Which of these 10 crystals that contain germanium has a band gap of 3.74 eV, give or take 0.10 eV? One candidate at a time, HSEsol calculations in VASP answer that. All calculations start from structures already relaxed with PBE.

Each candidate's mean atomic mass is already available and listed here.

| candidate | mean atomic mass (u) |
|---|---|
| SiGe2C (R3m) | 46 |
| Ge3Sn7Pb2 (P3m1) | 122 |
| Si4Ge6SnPb (C2) | 73 |
| GeO2 (P4_2/mnm) | 35 |
| ZnGeSeS (Pmm2) | 62 |
| Si3Ge4Sn (P-43m) | 62 |
| W2MoSi5Ge (P1) | 75 |
| ZnGeN2 (R3m) | 42 |
| SiGe (Imm2) | 50 |
| SiGe3O8 (C2/m) | 31 |

For crystals that contain germanium, earlier results suggest that a higher mean atomic mass usually comes with a smaller band gap, so the choice follows that trend.

The first candidate is SiGe, and its band gap comes out as 1.09 eV. With the last result too low, SiGe3O8 follows (mean atomic mass 31 u, which is lower), and it gives 3.68 eV. With that, the search is over, since this crystal meets the target within tolerance.